Which share of Se replaced by S gives Ga2TeSe (single layer) a band gap of 1.780 eV, within 0.020 eV? Runs with r2SCAN in GPAW 26.7.0 are used to find it. Runs are available only at 0, 33.3, 66.7 and 100 %.

The search starts at 100 %. The result is 1.415 eV. The starting setting was the most extreme one available. Its value fell short of the target. Settings on the far side do not exist, so the search moved the other way. With 66.7 %, the value is 1.541 eV. A linear estimate from the last two runs puts the target near 4 %. The closest setting is 0 %, which gives 1.767 eV. The target of 1.780 eV is reached within the tolerance. The search ends here after three runs.